Using tblite 0.8.0 with GFN1-xTB, we calculate the maximum zone-centre phonon frequency without LO shift of 9 crystals that contain germanium, one at a time, until one reaches 269.3 cm⁻¹ within 20.0 cm⁻¹.

We list the known mean atomic mass for each candidate here.

```json
[
  {"candidate": "Ge7Sn5 (R3)", "mean atomic mass (u)": 91.8},
  {"candidate": "Ge4Sn3Pb (Amm2)", "mean atomic mass (u)": 106.7},
  {"candidate": "SiGe3 (P3m1)", "mean atomic mass (u)": 61.5},
  {"candidate": "Ge3Sn4Pb (Pm)", "mean atomic mass (u)": 112.5},
  {"candidate": "GeC (wurtzite)", "mean atomic mass (u)": 42.3},
  {"candidate": "Si5Ge5PbC (Cm)", "mean atomic mass (u)": 60.2},
  {"candidate": "SiGe2Sn (I-42d)", "mean atomic mass (u)": 73.0},
  {"candidate": "Si3Ge4Sn (I-42m)", "mean atomic mass (u)": 61.7},
  {"candidate": "SiGe3 (P6_3mc)", "mean atomic mass (u)": 61.5}
]
```

Since earlier results for crystals that contain germanium mostly pair a higher mean atomic mass with a lower maximum zone-centre phonon frequency without LO shift, we choose candidates accordingly.

Ge4Sn3Pb comes first, and its maximum zone-centre phonon frequency without LO shift is 219.3 cm⁻¹.

The value is too low, and Ge7Sn5, having a lower mean atomic mass of 91.8 u, is therefore examined. It gives 259.0 cm⁻¹.

With this result the crystal meets the target of 269.3 cm⁻¹, and we stop after two runs.